## Comparing crystals that contain carbon against a target effective electron mass

The aim is to find, among 8 crystals that contain carbon, a crystal with an effective electron mass of 0.38 mₑ within 0.02 mₑ. Candidates are calculated one after another with WC in SIESTA. These calculations start from structures that had already been relaxed with PBE. The table lists the band gap of each candidate, taken from earlier calculations.

| candidate | structure | band gap (eV) |
|---|---|---|
| Na2CO3 | P6_3/mmc | 3.241 |
| Si4GeC5 | R3m | 1.842 |
| TiSi4C5 | R3m | 0.871 |
| CaCdC2O6 | R-3 | 3.260 |
| Si4PbC5 | R3m | 0.322 |
| MgCdC2O6 | R-3 | 3.403 |
| Si2SnC3 | Cm | 0.810 |
| ZnCdC2O6 | R-3 | 3.041 |

Earlier results indicate that, for crystals that contain carbon, the effective electron mass is mostly larger where the band gap is larger. The choice of candidates follows this pattern.

Calculating CaCdC2O6 first gives an effective electron mass of 0.83 mₑ.

Too high. A smaller band gap should help, so TiSi4C5 (0.871 eV) comes next and yields 1.00 mₑ.

Against expectation, TiSi4C5 gives a value further from the target, so the band gap is only part of the picture. The search continues. To bring the value down, the search moves to a smaller band gap. With 0.322 eV, Si4PbC5 is chosen, and it gives 0.37 mₑ.

The result is close enough to 0.38 mₑ, so this crystal is the one the search was looking for.